To find the biaxial strain in the (100) plane giving MgPb7S8 (P2/m) a density of 6.95 g/cm³ (tolerance 0.01 g/cm³), a series of MACE-MPA-0 calculations was carried out in MACE 0.3.16. Results can only be obtained for -3, -2, -1 and 0 %.

The first run, at -3 %, gives 7.12 g/cm³.

At this stage the result is too high. It is known that stretching a crystal usually lowers its density, so the search moved to -2 %, which gave 7.03 g/cm³.

The last two runs, joined by a straight line, reach the target at approximately -1.1 %. The next run is therefore at -1 %, which gives 6.95 g/cm³.

This meets the target within the tolerance, so the search is complete after three runs.